**Which of the crystals that contain oxygen has the wanted mean nearest-neighbour distance**

This entry searches 13 crystals that contain oxygen for one with a mean nearest-neighbour distance of 2.2255 Å, within 0.0200 Å. Each candidate is calculated in turn with PET-MAD-S 1.6 in UPET.

The mean atomic mass of each candidate is already known and listed below.

| candidate | structure | mean atomic mass (u) |
|---|---|---|
| MgHg2O3 | P-3m1 | 78.91 |
| Mg3P2O8 | P2_1/c | 20.22 |
| TiO2 | C2/c | 26.62 |
| GaPO4 | C222_1 | 27.45 |
| MgZn2O3 | Cmc2_1 | 33.84 |
| Al2O3 | R-3c | 20.39 |
| SrO2 | I4/mmm | 39.87 |
| VAg3O4 | I-42m | 54.82 |
| SrNiS2O | Cmcm | 45.29 |
| Ti3NbO8 | C2/m | 30.37 |
| TiPbSO2 | P4/mmm | 63.83 |
| WSiGe2O8 | Immm | 40.43 |
| NbCoO4 | C2/m | 35.97 |

For crystals that contain oxygen, earlier results point to a simple pattern: the mean atomic mass and the mean nearest-neighbour distance tend to rise together. A higher mean atomic mass mostly means a larger mean nearest-neighbour distance, and the choice follows from that.

The search starts with MgHg2O3, which gives 2.2853 Å. To bring the value down, a crystal with a lower mean atomic mass is needed. TiPbSO2, with a mean atomic mass of 63.83 u, gives 2.2330 Å. The result falls within the tolerance, so this crystal is the answer and no more candidates need checking.